The task is to find which of 12 crystals with the rock-salt structure comes to an elastic constant C12 of 139 GPa, allowing 5 GPa. The candidates are calculated with optB86b-vdW in VASP 6.6.1, one at a time.

From previous calculations, the volume per atom is known for all of the candidates. These values are collected in the table.

| candidate | volume per atom (Å³) |
|---|---|
| YBi | 31.0 |
| InN | 12.8 |
| SnSb | 29.1 |
| YSb | 29.2 |
| YP | 22.4 |
| ZnO | 10.0 |
| VC | 8.9 |
| TaGe | 18.1 |
| YN | 14.5 |
| TaC | 11.1 |
| HfGe | 19.9 |
| YAs | 24.3 |

Among crystals with the rock-salt structure, the elastic constant C12 has mostly been found to decrease as the volume per atom becomes larger in earlier results, so this helped decide which candidate to try next.

The first calculation is for HfGe and gives 36 GPa.

This is too low, so the next candidate has a smaller volume per atom: ZnO, with 10.0 Å³. It gives 143 GPa.

Since this lies within the tolerance, this crystal is the one being searched for.